**Selecting by electron affinity among films that contain antimony**

My question here is which of 11 films that contain antimony reaches an electron affinity of 3.8 eV, with a tolerance of 0.1 eV. I answered it by calculating candidates one after another with SCAN in VASP 6.6.1. The crystal structures used here had previously been relaxed with PBEsol.

I begin with the band gap of the candidates, known from earlier calculations and given in the table below.

```
candidate            crystal structure                     film  band gap (eV)
GaAlSb2(11-20)                     R3m                    8.7 Å           0.74
OsSbSe(100)                     P2_1/c                   11.7 Å           0.22
GaSb(110)                  zinc blende                    8.6 Å           0.56
NaSbTeSe(11-20)                    R3m                    8.4 Å           1.14
Al2In3SbP4(010)                     Cm                    6.2 Å           0.72
Al2SbAs(11-20)                     R3m                    8.4 Å           1.05
Ga5In3Sb2N10(11-20)                  –   8 Å, Sb at the surface           1.58
In5Sb2As3(110)                       –  11 Å, Sb at the surface           0.55
Ca2SbBr(11-20)                   P-6m2                   10.6 Å           1.50
InSb(110)                  zinc blende                   13.9 Å           0.58
Al3SbAs2(11-20)                   P3m1                   10.3 Å           0.73
```

Among films that contain antimony, a larger band gap has mostly gone together with a smaller electron affinity in earlier results, and I let this guide my choice. For Al2SbAs(11-20), the first candidate, I obtain 4.2 eV. As the value is too high, I went on to Ca2SbBr(11-20), whose band gap of 1.50 eV is larger. The calculation gives 3.1 eV. From the last two results, a linear estimate gives a band gap of about 1.21 eV for the target. The candidate left with the closest band gap is NaSbTeSe(11-20) (1.14 eV), and it gives 3.5 eV. The search therefore ends without a match. Taken together with the rule I followed in choosing candidates, the results so far place the wanted crystal at a band gap between 1.05 eV and 1.14 eV, yet none of the candidates I have not tried falls in that interval. The nearest result came from NaSbTeSe(11-20), at 3.5 eV.